Goal: find the strain along [1-100] under uniaxial stress at which the transverse strain of Nb2MoN3 (P-6m2) reaches -0.333 %, within 0.080 %. Calculations with r2SCAN in VASP 6.6.1 are used to answer this. Available settings for the runs: -3, -1.5, +1.5 and +3 %, and no others.

First run at +3 %: -0.726 %.

With the value too low and the fact that a crystal that is stretched in one direction usually shrinks across it, -1.5 % is the next setting to run. It yields 0.384 %.

Fitting a straight line to the last pair of runs points to about +1.4 %. At +1.5 %, the nearest setting on offer, the result is -0.371 %.

That is within tolerance, so the search stops here.